We look for the strain along [0001] under uniaxial stress that brings the effective hole mass of ZrSi3GeSnN8 (R3m) to 0.408 mₑ, allowing a deviation of 0.010 mₑ. Each run uses r2SCAN in VASP 6.6.1. Calculations can only be carried out at the following settings: -1.2, 0, +1.2 and +2.4 %.

A first run is made at 0 %, and it gives 0.507 mₑ. The value lies above the target, but from one run we cannot tell which way to move. A run at +1.2 % gives 0.435 mₑ. We are moving the right way but have not arrived yet, so we continue to +2.4 %. The result is 0.375 mₑ. Between the neighbouring settings +1.2 % and +2.4 % the result passes the target of 0.408 mₑ, but neither of them lands within the tolerance. Of the two, +1.2 % comes closest, giving 0.435 mₑ. Drawing a straight line between the two results, the target would be reached at about +1.7 %.